The aim here is to find, among 9 crystals of space group P-3m1, one with a minimum direct gap of 2.33 eV to within 0.10 eV. Each candidate is calculated in turn using PBE in FLEUR MaX-R8.1. The geometries were taken from an earlier relaxation carried out with PBEsol.

Below we list the mean atomic mass, which is already available for all candidates.

```json
[
  {"candidate": "Cs2NaI3", "mean atomic mass (u)": 112},
  {"candidate": "Sc2O3", "mean atomic mass (u)": 28},
  {"candidate": "Cs2AlCuCl6", "mean atomic mass (u)": 57},
  {"candidate": "CaMg2As2", "mean atomic mass (u)": 48},
  {"candidate": "Y2Ge2Te5", "mean atomic mass (u)": 107},
  {"candidate": "Pb3SeS2", "mean atomic mass (u)": 127},
  {"candidate": "SrMg2As2", "mean atomic mass (u)": 57},
  {"candidate": "BaMg2As2", "mean atomic mass (u)": 67},
  {"candidate": "Sr2MgH6", "mean atomic mass (u)": 23}
]
```

Earlier results for crystals of space group P-3m1 show that those with a higher mean atomic mass mostly have a smaller minimum direct gap, which helps guide the choice here. Starting with Pb3SeS2, the calculation gives 0.29 eV. Since the result is below the target, the next candidate should have a lower mean atomic mass. We pick BaMg2As2 (67 u), which gives 1.57 eV. A linear estimate from the last two results points to a mean atomic mass near 31 u. The nearest remaining candidate is Sc2O3, at 28 u, which yields 3.92 eV. That is too high, so we turn to a crystal with a higher mean atomic mass: Cs2AlCuCl6, whose mean atomic mass is 57 u. It gives 2.28 eV. This crystal fits the target of 2.33 eV, which ends the search.